## Which of the crystals of space group R32 reaches the wanted band gap

Calculations with GLLB-SC in GPAW 26.7.0 are used to find which of 13 crystals of space group R32 has a band gap of 3.626 eV. Candidates are taken one by one, and a deviation of up to 0.300 eV is accepted. Before these calculations, the structures had been relaxed with PBEsol.

The mean atomic mass of every candidate is known beforehand:

| candidate | mean atomic mass (u) |
|---|---|
| CaHfAl2O6 | 36.85 |
| RbLiTa2O6 | 55.03 |
| RbBe2BO3F2 | 22.26 |
| MgSnO3 | 38.20 |
| CsBe2BO3F2 | 27.53 |
| Na2NbNO6 | 24.89 |
| ScAlO3 | 23.99 |
| HfAl2PbO6 | 53.56 |
| LiNb2AgO6 | 39.66 |
| Mg6P3BrCl2 | 32.46 |
| GaInS3 | 56.14 |
| GaInO3 | 46.51 |
| YScAl2O6 | 28.38 |

Previous results for crystals of space group R32 suggest a link: a higher mean atomic mass mostly comes with a smaller band gap. The choice of candidates follows this.

First comes CaHfAl2O6, with a band gap of 6.655 eV. That is too high, so the next candidate has a higher mean atomic mass: GaInO3, with 46.51 u. It gives 3.545 eV. This crystal is the one that was looked for, and the search ends after two runs.